Which of 10 crystals that contain antimony has a bulk modulus of 75 GPa, within 1 GPa? I calculated the bulk modulus with PBE+D3(BJ) in SIESTA, one candidate at a time. Here is the volume per atom of each candidate, as found in earlier calculations.

| candidate | structure | volume per atom (Å³) |
|---|---|---|
| GaIn4Sb3P2 | R3m | 30.2 |
| Al4SbAs3 | P-43m | 24.6 |
| Ga4SbAsP2 | P-42m | 23.4 |
| BiSbSe3 | R3m | 27.8 |
| Ba2LaSbO6 | C2/m | 16.5 |
| InBSbP | R3m | 22.0 |
| AlSb | zinc blende | 29.5 |
| InSb | zinc blende | 35.5 |
| Na6BiSb | P-6m2 | 28.8 |
| In4SbAsP2 | P-42m | 29.1 |

To pick the next candidate, I leaned on a pattern seen in earlier results for crystals that contain antimony: where the volume per atom is larger, the bulk modulus is mostly lower.

First up is In4SbAsP2, with a bulk modulus of 54 GPa. The value is too low, so the next candidate has a smaller volume per atom: Al4SbAs3, at 24.6 Å³, giving 68 GPa. A straight line through the last two results puts the target at a volume per atom of about 22.4 Å³. Of the remaining candidates, InBSbP comes nearest (22.0 Å³), and it gives 75 GPa. So this is the crystal the search was meant to find.